**Screening of crystals that contain phosphorus for a target Debye temperature**

The question addressed is which of 11 crystals that contain phosphorus has a Debye temperature of 629.5 K, within 30.0 K. The Debye temperature is calculated one candidate at a time with PBEsol in Quantum ESPRESSO.

The following table lists the volume per atom of the candidates, taken from earlier calculations.

```
candidate  structure  volume per atom (Å³)
GaIn3P4        P-43m                  23.9
Zn2InPN4         I-4                  11.4
Ga3As2P         P3m1                  21.8
In2BP3          Imm2                  19.8
AlInAsP         Pmm2                  24.0
BPS4             I-4                  18.5
RuP4          P2_1/c                  15.2
ScPO4       I4_1/amd                  10.4
AlB2PN2        I-4m2                   9.3
B4PN3          P-43m                   7.3
Al2AsP         P-4m2                  21.6
```

Among crystals that contain phosphorus, a larger volume per atom has mostly been found together with a lower Debye temperature in earlier results. The choice of the next candidate is guided by this.

1. A first calculation was made for ScPO4, giving 723.8 K.
2. Since the result was too high, RuP4 was chosen next for its larger volume per atom of 15.2 Å³. A value of 624.2 K was obtained.

This crystal is therefore taken to be the one sought, and the search is concluded after two runs.